Screening crystals that contain silicon for a target minimum direct gap

Among 12 crystals that contain silicon, we look for a minimum direct gap of 6.5 eV, allowing 0.2 eV. Candidates are calculated one after another with HSE06 in VASP. For each candidate, the mean nearest-neighbour distance is already known from earlier calculations:

```
candidate           structure  mean nearest-neighbour distance (Å)
Ga2CdSiAs4              I-42m                                2.422
Ag2HgSiTe3S                Cm                                2.458
SiGeO4                  F-43m                                1.620
SiPb6O8                 F-43m                                1.995
Li8SiSnO8                Amm2                                1.843
SiO2                   rutile                                1.757
GeSiO3       cubic perovskite                                1.932
SiSn              zinc blende                                2.600
SiC               zinc blende                                1.882
Au2HgSiTe3S                Cm                                2.449
Si2N2O                 Cmc2_1                                1.661
Si5SnN8                    Pm                                1.745
```

In earlier results for crystals that contain silicon, candidates with a larger mean nearest-neighbour distance were mostly those with a smaller minimum direct gap. This informs which one we try next.

The first candidate is Au2HgSiTe3S, with a minimum direct gap of 0.8 eV. Since the value falls short, we try SiGeO4, whose mean nearest-neighbour distance is smaller at 1.620 Å. It gives 6.4 eV. This is the crystal we were after, which completes the search.